At which biaxial strain in the (001) plane does CdTe (zinc blende) attain a volume per atom of 34.96 Å³, within 0.01 Å³? PET-OMat-S+D3(BJ) calculations in UPET address this. The accessible settings are limited to 0, +0.5, +1 and +1.5 %.

Starting from +0.5 %, the result is 34.79 Å³.

Because stretching a crystal usually gives it more volume, a result that is too low points to +1.5 % as the next setting. This run gives 34.96 Å³. The result agrees with the target of 34.96 Å³ within the tolerance, and the search is complete.